## Finding the share of Th replaced by Hf that gives ThPd3 (P6_3/mmc) a chosen transverse speed of sound

I tried to determine the share of Th replaced by Hf at which ThPd3 (P6_3/mmc) reaches a transverse speed of sound of 2.056 km/s, allowing a deviation of 0.020 km/s. All runs were done with MACE-MPA-0 in MACE. Only 0, 25, 50 and 75 % could be used as settings in my runs.

I began with a run at 25 %, which gave 2.209 km/s. Since the result was too high and a single run did not show the direction, I ran a second calculation at 50 %, which gave 2.229 km/s. The change was in the wrong direction, so I switched to 0 % on the opposite side and got 2.044 km/s. Since this lies within the tolerance, I took it as the final result and stopped. If I interpolate between the runs, exactly 2.056 km/s would be reached at about 1.8 %.